The aim is to find the biaxial strain in the (001) plane that gives HfNiGe (half-Heusler) a density of 10.287 g/cm³, within 0.020 g/cm³. This is worked out with a series of calculations using MACE-MPA-0+D3(BJ) in MACE. The choice is limited to the settings that can actually be calculated, namely -2, -1, 0, +1 and +2 %.

To begin with, a run at 0 % gives 10.528 g/cm³. Physics gives a clear hint here, since stretching a crystal usually lowers its density. As the value so far is too high, the next step is +1 %, which yields 10.412 g/cm³. Drawing a straight line through the last two results puts the target near +2.1 %. We take +2 %, the closest setting on offer, and get 10.294 g/cm³. That is close enough, and the search ends.